# Finding the biaxial strain in the (001) plane that gives SrLi2Ta2O7 (I4/mmm) a chosen density

The biaxial strain in the (001) plane is varied until the density of SrLi2Ta2O7 (I4/mmm) comes to 6.553 g/cm³, within 0.009 g/cm³. The runs use SevenNet-l3i5 in SevenNet. The search is limited to the settings -1.2, 0, +1.2 and +2.4 %, since runs are possible there and nowhere else.

The first setting is 0 %, and it gives 6.490 g/cm³.

So far the result is too low. It is known that stretching a crystal usually lowers its density. This points to -1.2 % as the next setting, which gives 6.552 g/cm³.

That meets the target within the tolerance, so the search finishes with two runs.